**Finding the share of Zn replaced by Cd at which Mg2Zn3O5 (Imm2) has a given band gap**

Exercise: at which share of Zn replaced by Cd does the band gap of Mg2Zn3O5 (Imm2) reach 1.09 eV, within 0.05 eV? We answer this with calculations using r2SCAN in VASP. Only the following settings can be computed: 0, 33.3, 66.7 and 100 %.

The first setting is 66.7 %. The value there is 1.31 eV. We are too high, but one run cannot show the way. The next run is at 0 %. It gives 2.12 eV. Fit a straight line to the last two points. The target falls at about 85 %. So the next run is at 100 %. It gives 1.09 eV. The result lies within the tolerance. We are done after three runs.